## Which biaxial strain in the (0001) plane gives InAgBr2 (P-3m1) the volume per atom we want?

For InAgBr2 (P-3m1), the aim is a volume per atom of 29.8 Å³, within 0.1 Å³. The question is what biaxial strain in the (0001) plane gets there, and optB88-vdW calculations in SIESTA answer it. Runs are possible at 0, +1.5, +3 and +4.5 %, and at no other settings.

A first calculation is made at 0 %. It returns 29.2 Å³. It is well established that stretching a crystal usually gives it more volume. Given that the current value is too low, +1.5 % is the natural next choice, and it yields 29.5 Å³.

The last two points, joined by a straight line, suggest about +3.0 %. Taking the nearest setting, +3 %, the result is 29.8 Å³. This lands close enough to the target of 29.8 Å³, and the search stops there.

The table that follows gathers every run in this search, from first to last.

```json
[
  {"strain (%)": 0, "volume per atom (Å³)": 29.2},
  {"strain (%)": 1.5, "volume per atom (Å³)": 29.5},
  {"strain (%)": 3, "volume per atom (Å³)": 29.8}
]
```